Which of 9 crystals that contain oxygen has a Young's modulus of 62.56 GPa, within 8.00 GPa? The Young's modulus is calculated for one candidate at a time with SevenNet-0+D3(BJ) in SevenNet 0.13.0.

The table below lists the formation energy of each candidate, taken from previous calculations.

| candidate | structure | formation energy (eV/atom) |
|---|---|---|
| Y4HfSi3O14 | R-3m | -3.31 |
| TaNbAl2O8 | Cm | -2.90 |
| BaZr2O5 | C2/m | -3.31 |
| Hf4SN4O | Cm | -1.75 |
| YScTaNbO8 | P2 | -3.21 |
| Li8SiGeO8 | Amm2 | -2.30 |
| RbKSn2O3 | R-3m | -1.54 |
| KLaZr2O6 | P4/mmm | -3.24 |
| Ba3Zr2HfO9 | P4/mmm | -3.41 |

Earlier results for crystals that contain oxygen show that those with a higher formation energy mostly have a lower Young's modulus. This relation guides the choice of the next candidate.

The first candidate is TaNbAl2O8, with a Young's modulus of 190.06 GPa.

The value lies above the target. Moving to a higher formation energy, the next choice is Hf4SN4O (formation energy: -1.75 eV/atom), with the result 38.76 GPa.

The result is too low, so a crystal with a lower formation energy is taken next: Li8SiGeO8, with a formation energy of -2.30 eV/atom. It gives 122.34 GPa.

The search is concluded without success. On the evidence so far, and following the rule that directed the search, a formation energy between -2.30 eV/atom and -1.75 eV/atom would be required. No candidate yet untried lies in that interval. The result nearest to it was 38.76 GPa, obtained for Hf4SN4O.